The study searches 13 crystals of four elements for one with an effective hole mass of 0.481 mₑ, within 0.030 mₑ. We compute the effective hole mass for one candidate after another, using PBE+D3(BJ) in GPAW. The following table collects the minimum direct gap of the candidates, taken from earlier calculations.

| candidate | structure | minimum direct gap (eV) |
|---|---|---|
| In6Te3Se2S | Cm | 0.76 |
| NbReWS6 | Cm | 1.00 |
| Y2TeSeO | R3m | 1.05 |
| TiHgBi2O6 | P4mm | 2.08 |
| WMoTe2S2 | Cm | 1.21 |
| AlBBiAs | R3m | 0.33 |
| SiSn3Se6S2 | P-3m1 | 0.74 |
| ScCuI3Br | Cm | 0.45 |
| Re3Te2Se2Br | P-1 | 0.82 |
| ZrSn2SeS5 | P3m1 | 1.09 |
| Ga8Te2Se5S | P3m1 | 0.39 |
| Al2Tl2Se3S | P3m1 | 0.67 |
| W3MoTe2Se6 | P3m1 | 1.14 |

Earlier work on crystals of four elements shows the effective hole mass mostly rising together with the minimum direct gap, so candidates with a larger minimum direct gap are expected to have a larger effective hole mass.

We begin with In6Te3Se2S, which gives 0.257 mₑ.

The value falls short, so we move to NbReWS6, with a larger minimum direct gap of 1.00 eV. It returns 0.712 mₑ.

From a linear estimate, the target lies at a minimum direct gap of about 0.88 eV. Among the candidates left, Re3Te2Se2Br is closest with 0.82 eV, giving 0.478 mₑ.

It is the crystal the search is after, so no further candidate is checked.